The question here is at which pressure the volume per atom of ZnO (P4_2/mnm) reaches 12.284 Å³, within 0.030 Å³. We answer it with PBEsol calculations in VASP. Only a fixed set of settings is available for runs, namely 0, 1.5, 3, 4.5 and 6 GPa.

The first result, at 0 GPa, is 12.409 Å³.

The value so far is too high. Since pressure lowers the volume per atom, the next setting to try is 1.5 GPa, and it gives 12.266 Å³. The target of 12.284 Å³ is met within the tolerance, and the search ends here.